The question here is which pressure gives Ge (diamond) a lattice parameter a of 5.721 Å, within 0.010 Å. It is answered by a series of PBE calculations in CP2K 2026.2. Calculations are available only at the settings 0, 2, 4 and 8 GPa.

At 0 GPa, the first calculation yields 5.784 Å. It is established that pressure usually shortens the lattice parameters. Since the value so far is too high, the search moved to 2 GPa, where the calculation gave 5.722 Å. The target is met at 2 GPa, where the calculation gives 5.722 Å. This took two runs.